The question here is at which strain along [110] under uniaxial stress the density of ZnSe (zinc blende) reaches 5.13 g/cm³, within 0.01 g/cm³. We answer it with PBE calculations in GPAW. Only the following settings are available for runs: -2.4, -1.2, 0, +1.2 and +2.4 %.

Our first setting is −2.4 %, which gives 5.16 g/cm³. The result so far is too high. Since stretching a crystal usually lowers its density, the next run moves to 0 %, which gives 5.10 g/cm³. Drawing a straight line through the last two points puts the target near −1.2 %. We run at −1.2 %, the closest setting we can use, and get 5.13 g/cm³. The result falls within the tolerance, which completes the search.